The question was at which strain along [100] under uniaxial stress the minimum direct gap of Si2GeSnO8 (Cmm2) came to 2.38 eV, within 0.01 eV. This was answered by revTPSS calculations in VASP 6.6.1. The crystal structures had been relaxed with PBE before these calculations. Settings available for the runs: -3, -2, -1 and 0 %. Nothing in between could be run.

First run at 0 %: 2.27 eV. The first run had used a setting at one end of the range, and its result was too low. Only settings on one side were left, so -1 % came next. It gave 2.32 eV.

Fitting a straight line to the last two runs gave about -2.2 %. The closest setting on hand, -2 %, was run next and gave 2.38 eV. That met the target within the tolerance. The search was closed after three runs.

The full list of runs, in order of execution, is given below.

```
strain (%),minimum direct gap (eV)
0,2.27
-1,2.32
-2,2.38
```